The target is a minimum direct gap of 2.247 eV for P4S5 (P2_1/m), within 0.010 eV. The setting to vary is pressure. Each run uses PBEsol+D3(BJ) in GPAW with local orbitals. These calculations used fixed structures. They had been relaxed earlier with r2SCAN+D3(BJ). The settings at which a calculation may be performed are restricted to 0, 1, 2 and 3 GPa.

The search begins at 2 GPa. There the value is 2.059 eV.

The result falls short of the target. A second run is needed to find the direction. At 0 GPa the value is 2.243 eV.

The run at 0 GPa gives 2.243 eV. This meets the target of 2.247 eV. The search took two runs.